### Finding the strain along [001] under uniaxial stress at which Co3NiSi8 (Pmmm) reaches a target mean nearest-neighbour distance

To find the strain along [001] under uniaxial stress that brings the mean nearest-neighbour distance of Co3NiSi8 (Pmmm) to 2.3214 Å (tolerance 0.0004 Å), we ran a series of PBE calculations in VASP 6.6.1. Within this study, runs can be made at 0, +1, +2 and +3 % and at no other setting.

At +1 %, the initial calculation yields 2.3164 Å. At this stage the result was too low. It is known that stretching a crystal usually moves its atoms apart, so +2 % was chosen next, giving 2.3199 Å. The last step went in the right direction but not far enough, so we continued to +3 %, which gives 2.3213 Å. This meets the target: at +3 %, the value is 2.3213 Å, after three runs in total.